We look for the pressure that brings the density of Ti (hcp) to 5.09 g/cm³, allowing a deviation of 0.05 g/cm³. The runs are r2SCAN calculations carried out in the unnamed plane-wave code. Calculations are available only at -2, -1, 0, 0.9, 2.1, 4.5, 9, 15, 22.5 and 30 GPa, so the answer has to be chosen from among these settings.

The search opens with a run at 0 GPa, which gives 4.59 g/cm³. We know that pressure raises the density. With the value so far too low, this tells us to continue with 2.1 GPa, and that run yields 4.67 g/cm³. A straight line through the last two runs reaches the target at about 13.12 GPa. The nearest available setting is 15 GPa, which gives 5.11 g/cm³. The result agrees with 5.09 g/cm³ to within the tolerance, and no further runs are needed.